# Density across crystals that contain silver: locating a wanted value

The task is to find which of 10 crystals that contain silver has a density of 14.40 g/cm³, within 0.20 g/cm³. The density is calculated for one candidate at a time with MACE-MPA-0 in MACE 0.3.16. The following table gives the known mean atomic mass of each candidate.

```
candidate	mean atomic mass (u)
Ta2Ag (CdI2 type)	156.6
AlGaAg2S4 (I-42m)	55.1
Al2AgAu (P-1)	89.7
In8CuAg3 (C222)	108.8
CeCuAgGe2 (I-4m2)	91.4
LiAl4Ag3O8 (C2)	35.4
AlAg4 (R-3m)	91.7
Ti2Ag (P6_3/mmc)	67.9
Ag5PS4Cl2 (Amm2)	64.1
CrAgWS4 (P2/m)	67.4
```

In earlier results for crystals that contain silver, the density has mostly been higher where the mean atomic mass is higher, so the mean atomic mass serves as a guide for picking candidates. First up is LiAl4Ag3O8, with a result of 4.52 g/cm³. The target lies above this result, so the search continues with Ta2Ag, which has a higher mean atomic mass of 156.6 u. It yields 14.54 g/cm³. This is the crystal the search was looking for.